The task is to find the pressure at which the volume per atom of FePt3 (P4/mmm) reaches 14.077 Å³, within 0.020 Å³. MEAM calculations in LAMMPS provide the answer. The setup permits calculations at 0, 1.5, 3, 4.5 and 6 GPa and at no other settings.

The search begins at 6 GPa, which gives 13.896 Å³. The current result is too low, and pressure lowers the volume per atom. The search therefore tries 3 GPa next and obtains 14.043 Å³. We need to go further in the same direction and run 0 GPa, which returns 14.199 Å³. The runs at 0 GPa and 3 GPa enclose the target. A run at 1.5 GPa, between the two, yields 14.120 Å³. This search ends without a qualifying setting. The neighbouring settings 1.5 GPa and 3 GPa bracket the target of 14.077 Å³, and neither falls within the tolerance. The closest result belongs to 3 GPa, at 14.043 Å³. Linear interpolation between the two results gives about 2.3 GPa for the target.